Setting the minimum direct gap of Ba2TiSnO6 (Amm2) by adjusting the biaxial strain in the (001) plane

We want the biaxial strain in the (001) plane at which Ba2TiSnO6 (Amm2) has a minimum direct gap of 2.80 eV, give or take 0.02 eV, and find it with PBEsol in Quantum ESPRESSO 7.5. The set of possible runs is fixed: -1, -0.5, 0, +0.5 and +1 %.

We start at 0 %, which gives 2.63 eV. The value is too low, but one run alone does not tell us which way to move. A second run at −1 % gives 2.79 eV. The result lies within the tolerance, which ends the search after two runs.